The aim is to find the strain along [001] under uniaxial stress at which the mean nearest-neighbour distance of CoNi2PtSi4 (Pm) reaches 2.298 Å, within 0.001 Å. Calculations with r2SCAN in VASP answer this. Only the settings -2, -1, 0, +1 and +2 % were available for the runs.

At 0 %, the calculation yields 2.294 Å. The value obtained so far is too low. Since stretching a crystal usually moves its atoms apart, the search moves to +1 %. This run gives 2.297 Å. The tolerance is met, and the search stops after two runs.